We seek, among 14 crystals of three elements, one whose static permittivity is 11.3 within 0.7, calculating the static permittivity of one candidate at a time with PBE in Quantum ESPRESSO 7.5.

Band gap of the candidates, from earlier calculations:

```
candidate	structure	band gap (eV)
Li8PbO6	R-3	2.36
MgSiN2	Pna2_1	4.01
ScHF2	P4/mmm	3.06
YHF2	P4/mmm	4.05
ZnSnCl6	R-3	1.72
CsK3Cl4	Pm-3m	4.62
MgGeN2	R-3m	2.26
Mg3CdF8	Pm-3m	4.55
Na2HCl	R-3m	3.96
MgZnF4	Cmmm	4.85
TiNiSi	half-Heusler	0.76
CaCN2	R-3m	3.61
LaYS3	P3m1	2.14
CsCu3S2	P-3m1	1.69
```

In earlier results for crystals of three elements, the static permittivity is mostly lower where the band gap is larger. This is used to select among the candidates. For MgZnF4, the first candidate, the static permittivity is 6.8. Since the last result is too low, the next candidate has a smaller band gap: YHF2, at 4.05 eV, giving 7.0. Too low. Next candidate, smaller in band gap: ScHF2 (3.06 eV), with 9.2. Linear estimate from the last two results: band gap about 2.11 eV. Closest remaining candidate: LaYS3, at 2.14 eV. Result: 21.0. Since the last result is too high, the next candidate has a larger band gap: Li8PbO6, at 2.36 eV, giving 13.2. The search stops here with no crystal found for the target of 11.3. By the rule of the search and the results so far, the band gap must lie between 2.36 eV and 3.06 eV, but every untried candidate lies outside this range. The closest result was that of Li8PbO6, 13.2. Total: five runs.